The task is to find, among 10 crystals of space group P-4m2 that contain oxygen, a crystal with an effective electron mass of 0.09 mₑ, give or take 0.02 mₑ. We compute the candidates one by one with PBE in CP2K 2026.2. We already have the band gap of every candidate from earlier calculations. The table shows them.

```
candidate,band gap (eV)
Hf2Si4GeSnO16,1.325
ZrHfO4,4.336
MgZnO2,1.716
MgZn5O6,0.930
Zr2HfSnO8,2.326
ZrTa2GeO8,0.661
ZrHfGe2O8,0.882
CaZn5O6,0.974
Hf4TiSi2SnO16,3.549
Zn5CdO6,0.342
```

Among crystals of space group P-4m2 that contain oxygen, band gap and effective electron mass mostly rise together: a larger band gap tends to mean a larger effective electron mass. This guides our choice.

First candidate: Hf2Si4GeSnO16, with 0.44 mₑ.

This is too high, so we pick a crystal with a smaller band gap: Zn5CdO6, at 0.342 eV. It gives 0.08 mₑ.

The result meets the target of 0.09 mₑ, so this is our crystal.